## Sommerfeld coefficient across crystals that contain niobium and the search for a target value

We want to find, among 10 crystals that contain niobium, one with a Sommerfeld coefficient of 3.2 mJ/(K²·mol of atoms), give or take 0.1 mJ/(K²·mol of atoms). I calculate the Sommerfeld coefficient with PBEsol+DMFT in w2dynamics for one candidate after the other. I should mention that the geometries were relaxed with r2SCAN before these calculations were done. The DMFT results are for the paramagnetic state at 600 K. Earlier calculations give the maximum instantaneous d-shell moment for every candidate, as follows:

```
candidate                  max. instantaneous moment of a d shell (μB)
ZrNbN2 (P4/mmm)                                                  1.608
NbPt2Mo5 (P-4m2)                                                 1.784
NbIr (P4/mmm)                                                    1.714
TiNbAlC (P-3m1)                                                  1.692
Ta2NbVN4 (Pmm2)                                                  1.681
NbVC2 (R-3m)                                                     1.752
TaNb (R-3m)                                                      1.724
NbPbO3 (cubic perovskite)                                        1.490
TiTaNb2C2 (P3m1)                                                 1.682
Nb6CN2 (P-31m)                                                   1.682
```

Earlier results for crystals that contain niobium show that those with a larger maximum instantaneous d-shell moment mostly have a larger Sommerfeld coefficient, so I used that to guide the choice.

First came Ta2NbVN4. Its Sommerfeld coefficient came out at 0.1 mJ/(K²·mol of atoms). Too low, so the search moved to a larger maximum instantaneous d-shell moment. The next candidate, NbPt2Mo5 with 1.784 μB, gave 3.5 mJ/(K²·mol of atoms). The linear estimate from the last two results is a maximum instantaneous d-shell moment of about 1.775 μB. The remaining candidate nearest to that is NbVC2, at 1.752 μB, and it gave 1.2 mJ/(K²·mol of atoms). The short version is that the search found nothing. Its guiding rule and the values we have so far point to a maximum instantaneous d-shell moment between 1.752 μB and 1.784 μB for the crystal we are after. Among the candidates still untried, none has a value in that interval. Of everything we computed, NbPt2Mo5 was nearest, at 3.5 mJ/(K²·mol of atoms).